## Determination of the biaxial strain in the (111) plane that sets the volume per atom of MgSe (rock salt)

Target: a volume per atom of 20.91 Å³ for MgSe (rock salt), within 0.05 Å³. Parameter: biaxial strain in the (111) plane. Method: PBEsol in VASP 6.6.1. Calculations are available only at the following settings: -1.2, 0, +1.2 and +2.4 %.

A first calculation at 0 % yields 20.21 Å³. Given that the present value is too low and that stretching a crystal usually gives it more volume, the appropriate next setting is +1.2 %. It gives 20.55 Å³. A straight line through the last two points meets the target at about +2.5 %, so the next run is at +2.4 %, the nearest available setting. It gives 20.89 Å³. This meets the target of 20.91 Å³ within the tolerance, and the search stops here.

The table below gives the complete sequence of runs.

| strain (%) | volume per atom (Å³) |
|---|---|
| 0 | 20.21 |
| 1.2 | 20.55 |
| 2.4 | 20.89 |